# Finding the pressure that gives BaO (rock salt) the wanted minimum direct gap

Here we search for the pressure at which the minimum direct gap of BaO (rock salt) equals 1.661 eV to within 0.010 eV, using LDA in Quantum ESPRESSO. Calculations are only available at the following settings: 0, 1.5, 3 and 6 GPa.

The starting point is 0 GPa, with a result of 1.732 eV. A first run at the outermost setting gave a value that was too high. The only way to go from there is toward the other end, so we tried 3 GPa next and got 1.596 eV.

Drawing a straight line through the last two results puts the target at about 1.6 GPa. We run at 1.5 GPa, the closest setting available, and get 1.663 eV. That is within the tolerance, so the search stops here.